Target: a volume per atom of 12.743 Å³ (tolerance 0.050 Å³) for B2PN (P-6m2), adjusted through the pressure. Method: r2SCAN+D3(BJ), VASP. Within this data set, the setting takes the values 0, 1, 2 and 3 GPa only.

The initial calculation at 0 GPa yields 13.190 Å³. The result is too high. The side of the next step is fixed by the fact that pressure lowers the volume per atom, and the run at 1 GPa gave 12.742 Å³. With this result inside the tolerance, the search is complete. It required two runs.